The biaxial strain in the (001) plane at which ZrSi2O6 (C222) reaches a target density

I looked for the biaxial strain in the (001) plane at which the density of ZrSi2O6 (C222) reaches 2.74 g/cm³, within 0.01 g/cm³, by calculating it with LDA in CP2K. Only -2.4, -1.2, 0, +1.2 and +2.4 % can be used as settings.

A first run at 0 % results in 2.69 g/cm³. I found the value to be too low. As stretching a crystal usually lowers its density, the next setting to try was -1.2 %, and it gave 2.71 g/cm³. Drawing a straight line through the two most recent results puts the target at roughly -3.0 %. The nearest setting I can use is -2.4 %. It gives 2.74 g/cm³. That is close enough to the target of 2.74 g/cm³, and no further runs were needed.